**Biaxial strain in the (001) plane needed for a given minimum direct gap in CaF2 (fluorite)**

We search for the biaxial strain in the (001) plane that brings the minimum direct gap of CaF2 (fluorite) to 7.288 eV. The tolerance is 0.010 eV. All runs use PBE in GPAW 26.7.0. The runs are limited to -1, -0.5, 0, +0.5 and +1 %.

At 0 %, the first run yields 7.368 eV. The value is too high. With one point the direction is unclear. At −1 %, the second run gives 7.416 eV. The last change made things worse. We switch to the other side and try +0.5 %. There the value is 7.288 eV. The tolerance is met, so the search ends. It took three runs in total.

The following table collects every run, in order of execution.

| strain (%) | minimum direct gap (eV) |
|---|---|
| 0 | 7.368 |
| −1 | 7.416 |
| 0.5 | 7.288 |